At what pressure does the mean nearest-neighbour distance of Rb5ICl4 (P4/mmm) reach 3.2892 Å, within 0.0040 Å? We answer this with MACE-MPA-0 calculations in MACE. We can carry out calculations at 0, 0.5, 1 and 1.5 GPa, and at no other settings.

Starting at 0.5 GPa, we obtain 3.3380 Å. Because pressure usually brings the atoms closer together, a result that is too high calls for a move towards 1.5 GPa. That run gives 3.2868 Å. Close enough to 3.2892 Å, so the search is complete.